The volume per atom of Ni20Sn3B6 (Fm-3m) depends on the strain along [111] under uniaxial stress. We look for the setting that gives 10.42 Å³, within 0.01 Å³. Each run uses PET-OMat-S in UPET. We restrict the search to the settings we can compute, which are -3, -1.5, 0, +1.5 and +3 %.

We start at 0 %. The result is 10.47 Å³. Here stretching a crystal usually gives it more volume. Our result is too high, so -1.5 % is the sensible next step. It yields 10.42 Å³. We are within the tolerance now, and the search stops after two runs.